Which of 10 crystals of space group P3m1 has a band gap of 0.184 eV, within 0.030 eV? To find out, the band gap is calculated with LDA (VWN) in FLEUR MaX-R8.1, one candidate at a time. The structures themselves come from an earlier relaxation with PBE.

The mean atomic mass of every candidate is already known and listed below.

```
candidate   mean atomic mass (u)
HfSi5C6                       33
Y3GaN4                        49
Al2BiAs                       84
TaNbN                         96
TiSi5C6                       22
Zn5SnS6                       53
GaAlAs2                       62
ZrSi5C6                       25
Ti3Al2W3C4                    66
LiYTeO                        60
```

Among crystals of space group P3m1, a higher mean atomic mass has mostly gone with a smaller band gap in earlier results, and the search uses this to pick candidates. First up is HfSi5C6, which gives 0.929 eV. That is too high, so the next candidate should have a higher mean atomic mass: Al2BiAs, at 84 u. It gives 0.000 eV. The last two results, taken along a straight line, suggest a mean atomic mass of about 74 u. Among the remaining candidates, Ti3Al2W3C4 with 66 u lies closest. Its result is 0.000 eV. The result lies below the target. We move to a crystal with a lower mean atomic mass, Zn5SnS6 (53 u), and get 0.406 eV. If the last two results are joined by a straight line, the target falls at a mean atomic mass of roughly 60 u. Of the remaining crystals, LiYTeO (60 u) is nearest, and it yields 0.178 eV. That matches the target of 0.184 eV within the tolerance, so the search ends with this crystal.